To identify a crystal with an electron affinity of 3.64 eV (tolerance 0.06 eV) among 14 films with (11-20) faces that contain tellurium, r2SCAN calculations were run in VASP 6.6.1 for one candidate at a time. Structural relaxation had been carried out beforehand with PBE, and those structures were used without change.

Earlier calculations had given the band gap of every candidate. These values are collected in the following table.

| candidate | crystal structure | film | band gap (eV) |
|---|---|---|---|
| MgPbTeSe(11-20) | R3m | 4.3 Å | 2.3 |
| NaBiTe2(11-20) | R-3m | 9.0 Å | 1.4 |
| Pb3TeSeS(11-20) | P3m1 | 8.9 Å | 1.5 |
| Cd2TeS(11-20) | – | 8 Å, Te at the surface | 2.2 |
| PtTeS(11-20) | P3m1 | 3.8 Å | 0.8 |
| MgTe(11-20) | wurtzite | 11.5 Å | 3.2 |
| Pb2TeS(11-20) | R-3m | 8.9 Å | 1.5 |
| In2TeC(11-20) | R3m | 8.0 Å | 0.8 |
| GaInTe2(11-20) | R-3m | 4.3 Å | 0.8 |
| MgCd2Te3(11-20) | P3m1 | 9.3 Å | 2.1 |
| Hg2TeSe(11-20) | P3m1 | 9.1 Å | 0.9 |
| TlSbTe2(11-20) | R-3m | 11.2 Å | 0.2 |
| Mg2Zn8Te5S5(11-20) | – | 8 Å, Te at the surface | 2.8 |
| Pb5TeS4(11-20) | R-3m | 8.6 Å | 1.6 |

Among films with (11-20) faces that contain tellurium, earlier results showed that the electron affinity was mostly smaller where the band gap was larger, and candidates were chosen accordingly.

1. The first candidate was Pb2TeS(11-20), for which the electron affinity came out as 3.46 eV.
2. Since the value fell short of the target, the next candidate had a smaller band gap. This was NaBiTe2(11-20) (1.4 eV), which gave 3.64 eV.

With this result, the crystal that was looked for had been found.